Among 8 crystals of four elements, the one with an effective electron mass of 0.26 mₑ is to be found, to within 0.01 mₑ. The candidates are calculated one at a time in VASP 6.6.1 with OFR2.

The table below gives the band gap for each candidate, as obtained in earlier calculations.

| candidate | structure | band gap (eV) |
|---|---|---|
| Mg2Zn2CdS5 | I-4m2 | 2.260 |
| ScCdPS | R3m | 1.982 |
| HfZn2SiO6 | R3 | 3.554 |
| Ba2TaAsO6 | Fm-3m | 2.253 |
| LuAl2BiO6 | P4/mmm | 2.908 |
| Nb2Co2SiGe | P-4m2 | 1.040 |
| MgCd2HgSe4 | I-42m | 0.862 |
| Nb4Co4Si3Ge | P-43m | 0.962 |

The choice of candidates can be guided by earlier results for crystals of four elements. In those, the effective electron mass was mostly larger when the band gap was larger.

1. A value of 0.65 mₑ is obtained for Ba2TaAsO6, the first candidate.
2. This result is too high, so a crystal with a smaller band gap is chosen next: MgCd2HgSe4, whose band gap is 0.862 eV. It gives 0.09 mₑ.
3. From the last two results, a straight line suggests a band gap of about 1.284 eV. The candidate closest to this is Nb2Co2SiGe, with 1.040 eV, and a value of 0.25 mₑ is found.

This crystal is therefore the one that was looked for, and the search is complete.